This search varies the strain along [001] under uniaxial stress for ScTaPb2O6 (Amm2). The target is a minimum direct gap of 2.75 eV, give or take 0.01 eV. The calculations use PBEsol in the unnamed plane-wave code. We can run at -1, -0.5, 0, +0.5 and +1 %. No other settings are possible.

The first run, at 0 %, gives 2.78 eV. This lies above the target. A second run at +1 % should show which way to go. It yields 2.83 eV. Drawing a straight line through the last two results gives about -0.60 %. The nearest setting we can use is -0.5 %. There the value is 2.75 eV. The result lies within the tolerance. No further runs are needed.

The table below lists all runs in the order they were made.

| strain (%) | minimum direct gap (eV) |
|---|---|
| 0 | 2.78 |
| 1 | 2.83 |
| -0.5 | 2.75 |